The question for Al4As3P (Pmm2) is this: at which biaxial strain in the (001) plane does its mean nearest-neighbour distance come to 2.427 Å, within 0.001 Å? Calculations with PET-MAD-S 1.6+D3(BJ) in UPET will tell us. In answering this, we are restricted to the settings at which a run can be made, namely 0, +0.75, +1.5 and +2.25 %.

The search opens with a run at 0 %, which gives 2.409 Å. To correct a value that is too low, we use the fact that stretching a crystal usually moves its atoms apart. It points to +1.5 % as the next setting, for which we find 2.421 Å. By a linear estimate from the last two runs, the target should lie at about +2.25 %. The run at +2.25 %, the nearest setting available, gives 2.427 Å. The result therefore lies close enough to the target of 2.427 Å, and we stop after three runs.